An electron affinity of 4.258 eV, with a tolerance of 0.070 eV, is to be found among 13 sheets that contain selenium. Each candidate is calculated separately with LDA in SIESTA 5.4.2. For each candidate, band gap is already known from earlier calculations and is listed here:

| candidate | form | band gap (eV) |
|---|---|---|
| Ge2Bi2Se5 | single layer | 0.69 |
| PbSeO3 | single layer | 3.50 |
| PtSe2 | parallel, Se over Pt | 0.60 |
| ZrSe2 | 4 layers | 0.20 |
| Ga6Se5S | single layer | 2.27 |
| GaIn2Se3 | single layer | 1.86 |
| ZrHfSe4 | 2 layers | 0.25 |
| Y2Se3 | single layer | 1.99 |
| WSe2 | 4 layers | 0.95 |
| MoSe2 | turned 180°, Se over a hollow | 1.23 |
| Mo2Se3S | 2 layers | 0.94 |
| ZrPtSnSe6 | single layer | 0.64 |
| NaSbTeSe | single layer | 0.32 |

Among sheets that contain selenium, electron affinity mostly falls as band gap rises according to earlier results. This trend was used to pick the next candidate.

1. Starting with ZrSe2, a value of 5.567 eV is found.
2. This is too high, so a crystal with a larger band gap is taken next: GaIn2Se3, with a band gap of 1.86 eV. It gives 4.212 eV.

For GaIn2Se3, 4.212 eV is obtained, close enough to 4.258 eV, so the search ends after two runs.